Goal: find the pressure at which ZrN (rock salt) has a volume per atom of 11.61 Å³, give or take 0.03 Å³. Method: PBEsol in the unnamed code. The runs are limited to the following settings: 0, 4, 8 and 16 GPa.

Run 1 at 16 GPa comes out at 11.18 Å³. The value so far is too low. Since pressure lowers the volume per atom, the next run goes to 8 GPa, which gives 11.47 Å³. The last two runs, joined by a straight line, hit the target at roughly 4.1 GPa. 4 GPa is the nearest setting I can use, and it gives 11.62 Å³. Good enough. The search ends here, after three runs in total.